## A search for a set bulk modulus across crystals that contain oxygen

We calculate the bulk modulus of 15 crystals that contain oxygen one by one with MACE-MPA-0 in MACE until one lands within 4.00 GPa of 135.33 GPa.

The table below lists the volume per atom of each candidate from earlier calculations.

\begin{tabular}{lr}
\hline
candidate & volume per atom (Å³) \\
\hline
LaNbSi2O8 (I-4m2) & 12.3 \\
ScBSO2 (Cc) & 12.7 \\
SrCaHf2O6 (Fm-3m) & 14.0 \\
Y2Si3N4O3 (P-42\_1m) & 12.0 \\
SrO (rock salt) & 17.6 \\
Pt3RhO8 (P2/m) & 11.1 \\
YTaSi2O8 (I-4) & 10.3 \\
Si3SnO8 (Immm) & 9.2 \\
K2TaSbO6 (Fm-3m) & 13.0 \\
GaInBi2O6 (P-6m2) & 14.7 \\
CsLiTa2O6 (R3m) & 13.8 \\
ScInCu2O4 (C2/m) & 13.8 \\
BaSrHf2O6 (Fm-3m) & 14.5 \\
TiRuSb2O6 (C2/m) & 13.1 \\
Ti4In2SiO (P-3m1) & 16.1 \\
\hline
\end{tabular}

Earlier results show a trend within crystals that contain oxygen. A larger volume per atom mostly comes with a lower bulk modulus, which points to the next candidate. The first candidate is BaSrHf2O6, with a bulk modulus of 162.13 GPa. The result exceeds the target. We move to a larger volume per atom and take GaInBi2O6 (14.7 Å³), which yields 134.38 GPa. That result matches the target within the tolerance, and this crystal is the one the search looks for.